A crystal with a chosen density among crystals of four elements

This search covers 11 crystals of four elements. The target density is 9.01 g/cm³, within 0.30 g/cm³. Candidates are calculated one after the other with LDA in VASP. Known mean atomic mass of the candidates:

| candidate | structure | mean atomic mass (u) |
|---|---|---|
| ZrHfW2N2 | P4mm | 110.90 |
| TiNiWMo | F-43m | 96.59 |
| CoNiRu2Si8 | P2/m | 45.37 |
| Mg3Zn4CdS8 | Pm | 43.96 |
| Hg4TeSe2S | Amm2 | 140.00 |
| YScGa2N4 | P2/m | 41.17 |
| Cu3Ag2AuSn2 | Pm | 105.10 |
| TaNb2PbO6 | Amm2 | 67.00 |
| ZnPbTeSe | Pmm2 | 119.79 |
| Ga3InAs2N2 | Amm2 | 62.73 |
| Ni2PtIrSi2 | P3m1 | 93.48 |

Earlier results for crystals of four elements show a trend. Those with a higher mean atomic mass mostly have a higher density. This guides the choice of candidates.

Start with YScGa2N4. The run gives 6.32 g/cm³. Too low. So the next candidate has a higher mean atomic mass. This is TaNb2PbO6, at 67.00 u. Result: 8.96 g/cm³. It matches 9.01 g/cm³ within the tolerance. The search ends with this crystal.